The question here is which of 8 crystals that contain aluminium has a bulk modulus of 204.3 GPa to within 4.0 GPa. We calculate the bulk modulus candidate by candidate with PBEsol, using Quantum ESPRESSO.

The formation energy of each candidate is known from earlier calculations and is listed below.

```
candidate   structure  formation energy (eV/atom)
ScAlN2         P4/mmm                       -1.57
Al3CoNiRu        P4mm                       -0.63
AlPb3      Cu3Au type                        0.16
Al5Pt          P4/mmm                       -0.31
AlRh        NiAs type                       -0.73
Al2CuRh       Heusler                       -0.63
AlPt        CsCl type                       -0.93
Ba2TaAlO6       Fm-3m                       -3.12
```

Earlier results for crystals that contain aluminium show that those with a higher formation energy mostly have a lower bulk modulus, and we use this to guide the choice among them. First in line is AlRh. Its bulk modulus is 189.1 GPa. Being below the target, this calls for a candidate with a lower formation energy. AlPt, at -0.93 eV/atom, gives 203.3 GPa. This is close enough to 204.3 GPa to satisfy the tolerance, and we take this crystal as the result.